# Finding a crystal with a chosen volume per atom among crystals that contain iodine

A volume per atom of 47.407 Å³, to within 0.900 Å³, is sought among 12 crystals that contain iodine. Each candidate in turn is calculated with PBE in VASP 6.6.1. The mean atomic mass of each candidate is already known and is listed below.

| candidate | mean atomic mass (u) |
|---|---|
| KCaIBr2 (Pmma) | 73.2 |
| Ag3SI (Pm-3m) | 96.5 |
| V2SeI2O (P4mm) | 75.1 |
| Cs2NaBiI6 (I4/mmm) | 125.9 |
| Na3AuI4 (R-3m) | 96.7 |
| Cd4Sb6ICl (C2) | 111.9 |
| Cs2GePbI6 (P4/m) | 130.7 |
| CsNaICl (R3m) | 79.6 |
| Sr2H3I (P-3m1) | 50.9 |
| Sr2IN (R-3m) | 79.0 |
| Cs2Sn2I3Br3 (Pmmm) | 112.4 |
| CdIBr (P4/nmm) | 106.4 |

Previous work on crystals that contain iodine shows that a higher mean atomic mass usually goes with a larger volume per atom. Within crystals that contain iodine, this serves as a guide when choosing which candidate to calculate.

1. The first calculation, for KCaIBr2, yields 40.663 Å³.
2. That falls short, so the next candidate is Ag3SI, with a higher mean atomic mass of 96.5 u. The calculation gives 24.860 Å³.
3. With Ag3SI the result moves the wrong way, so the mean atomic mass is only a rough guide. The search continues from here. Since the result falls short of the target, Cs2GePbI6 is chosen next for its higher mean atomic mass of 130.7 u. Its value is 47.155 Å³.

The crystal sought has therefore been found, after three runs.